Among 8 crystals of space group Pm-3m, the one with a density of states near the Fermi level of 0.879 states/eV per atom, within 0.020 states/eV per atom, is sought. The density of states near the Fermi level is calculated for one candidate at a time, with PBE in Quantum ESPRESSO 7.5. The crystal structures were relaxed beforehand with PBEsol. This is a different method.

The mean atomic mass is already known for each candidate. It is listed below.

<table>
<tr><th>candidate</th><th>mean atomic mass (u)</th></tr>
<tr><td>In4CN3</td><td>64.16</td></tr>
<tr><td>TiNb3N4</td><td>47.83</td></tr>
<tr><td>ZrNb3N4</td><td>53.25</td></tr>
<tr><td>Cr3GaN</td><td>47.94</td></tr>
<tr><td>HfTa3C4</td><td>96.17</td></tr>
<tr><td>Cr4CN3</td><td>32.75</td></tr>
<tr><td>Ta3WC4</td><td>96.84</td></tr>
<tr><td>AlFe3C</td><td>41.31</td></tr>
</table>

It has been found for crystals of space group Pm-3m that, where the mean atomic mass is higher, the density of states near the Fermi level is mostly lower. This guides the search.

1. The first choice is ZrNb3N4, with a result of 0.444 states/eV per atom.
2. Too low a value is found. Next comes Cr4CN3, whose mean atomic mass is lower, at 32.75 u. The result is 0.884 states/eV per atom.

With this crystal, the search is complete after two runs.